The target here is a lattice parameter a of 4.006 Å for In2Se3 (R3m), accepted within 0.002 Å. Runs at different values of the pressure are calculated with r2SCAN+D3(BJ) in VASP until one meets it. Runs are available only at the following settings: 0, 0.5, 1 and 1.5 GPa.

Starting at 0 GPa, the calculation returns 4.036 Å. So far the value is too high. It is known that pressure usually shortens the lattice parameters, and this points to 1 GPa as the next setting. The run there returns 4.006 Å. This result is within the tolerance, so the search ends here.